Among 11 crystals that contain sulfur, one with a bulk modulus of 73.64 GPa, within 1.00 GPa, is sought. The bulk modulus is obtained with Stillinger-Weber in LAMMPS 22 Jul 2025, one candidate per run. Earlier calculations provide the volume per atom of all candidates. They are collected in the table below.

```
candidate      structure  volume per atom (Å³)
ZnHg3Se2S2          P3m1                  25.1
Zn5CdSe3S3          P3m1                  22.2
Zn2Cd2TeSe2S        P31m                  25.8
Cd4Se3S             P3m1                  26.9
Zn2HgSeS2             Cm                  22.6
Hg4Te2SeS             Cm                  29.9
Zn6Te4SeS             C2                  26.0
Cd4Te2SeS            R3m                  29.9
ZnCd3S4            P-43m                  23.5
Zn4Cd4TeSe3S4         Pm                  24.4
Cd5HgTe5S             Cm                  32.3
```

The candidates are crystals that contain sulfur. For such crystals that contain sulfur, earlier results link a larger volume per atom with a lower bulk modulus in most cases. The choice relies on this link. Cd5HgTe5S is calculated first and gives 45.15 GPa. Since the value is below the target, a crystal with a smaller volume per atom is chosen next. This is ZnCd3S4 (23.5 Å³), which gives 64.60 GPa. The result is too low, so the next candidate has a smaller volume per atom: Zn5CdSe3S3, at 22.2 Å³. It gives 74.21 GPa. The value falls inside the tolerance. This is the crystal the search was for.